Task: find the biaxial strain in the (001) plane at which the Fermi velocity of AlPt3 (Cu3Au type) reaches 4.02 ×10⁵ m/s, within 0.01 ×10⁵ m/s. We answer this with r2SCAN calculations in GPAW 26.7.0. Only the settings -1.6, -0.8, 0, +0.8 and +1.6 % can be used for the runs.

At -0.8 %, the first run gives 4.04 ×10⁵ m/s.

The result is above the target. To find the direction, we run at -1.6 %. This gives 4.07 ×10⁵ m/s.

A straight line through the last two points crosses the target near -0.27 %. The closest setting we can run is 0 %. It gives 4.02 ×10⁵ m/s.

We are close enough to 4.02 ×10⁵ m/s now, so we stop. In total we made three runs.